We look for the biaxial strain in the (111) plane that gives BaSrHf2O6 (Fm-3m) a density of 7.72 g/cm³, to within 0.01 g/cm³. Each run is a PBE calculation in GPAW. We may pick from -1, -0.5, 0, +0.5 and +1 %. No other setting can be run.

First try: 0 %. This gives 7.68 g/cm³.

Here the result is too low. It is known that stretching a crystal usually lowers its density. Following this, we try -0.5 %. It yields 7.72 g/cm³. That is close enough to 7.72 g/cm³. The search stops after two runs.